The transverse speed of sound of 10 crystals that contain boron is calculated one candidate at a time, with SevenNet-l3i5 in SevenNet, until one reaches 5.46 km/s within 0.10 km/s.

For all candidates the mean atomic mass is known and listed below.

<table>
<tr><th>candidate</th><th>mean atomic mass (u)</th></tr>
<tr><td>La4B2N2O3 (Cm)</td><td>59.39</td></tr>
<tr><td>La4B2N3O2 (Cm)</td><td>59.21</td></tr>
<tr><td>ZrIr3B2 (P6/mmm)</td><td>114.92</td></tr>
<tr><td>B3AsP2 (Cmc2_1)</td><td>28.22</td></tr>
<tr><td>Cd3BN3 (P4/mmm)</td><td>55.72</td></tr>
<tr><td>AlB2As3 (Imm2)</td><td>45.56</td></tr>
<tr><td>ZrRh3B2 (P6/mmm)</td><td>70.26</td></tr>
<tr><td>AlBN2 (R3m)</td><td>16.45</td></tr>
<tr><td>Ta6Si2B (P-62m)</td><td>128.08</td></tr>
<tr><td>La4B2O5 (C2/m)</td><td>59.75</td></tr>
</table>

Within crystals that contain boron, earlier results show mean atomic mass and transverse speed of sound mostly moving in opposite directions, a higher mean atomic mass with a lower transverse speed of sound. This guides the search.

ZrIr3B2 is calculated first and gives 2.31 km/s.

The value lies below the target, so AlBN2 is chosen for its lower mean atomic mass, 16.45 u. It yields 5.51 km/s.

This is within the tolerance, and the search stops at this crystal after two runs.